The question is which biaxial strain in the (001) plane gives MgCd2 (C2/m) a mean nearest-neighbour distance of 3.032 Å, to within 0.001 Å. I answered it with PBEsol calculations in VASP. Runs are only available at -1, 0, +1 and +2 %.

Starting at +1 %: 3.028 Å. Stretching a crystal usually moves its atoms apart. With the current value too low, that points to +2 %, and the run there gives 3.032 Å. This is within the tolerance, and the search is done.